Here the aim is to adjust the share of Ru replaced by Mo until the volume per atom of RuSi (WC type) comes within 0.06 Å³ of 14.11 Å³. Each run is a calculation with PET-OMat-S in UPET 0.3.1. In the present case, a calculation can be run at 0, 25, 50, 75 and 100 % only.

We begin at 25 % and obtain 13.77 Å³. The value is below the target, but one run alone does not show which way to move. A second run at 0 % yields 13.56 Å³. The last two runs define a straight line, which crosses the target at approximately 65 %. At the nearest available setting, 75 %, we obtain 14.45 Å³. A linear estimate from the last two runs places the target near 46 %. The closest setting we can use is 50 %, and there the result is 14.12 Å³. The result meets the target of 14.11 Å³ within the tolerance, and no further runs are needed.